Calculations with PBE in GPAW were used to find the pressure at which NiSi2 (fluorite) has a change in volume per atom of -7.34 %, within 0.40 %. Runs can be performed at 4, 8, 12 and 16 GPa, and at no other setting.

At 16 GPa, the first calculation gave -8.48 %.

The search began at an extreme setting. That run gave a value below the target. All remaining candidates therefore lie on one side. The next run, at 8 GPa, gives -4.71 %.

The last two runs define a straight line that meets the target at roughly 13.6 GPa. The nearest setting we could use was 12 GPa, and it gave -6.69 %.

The search ends without a suitable setting. The neighbouring settings 12 GPa and 16 GPa bracket the target of -7.34 %. Both results lie outside the tolerance. The nearer result is -6.69 %, obtained at 12 GPa. Linear interpolation places the target at about 13.5 GPa.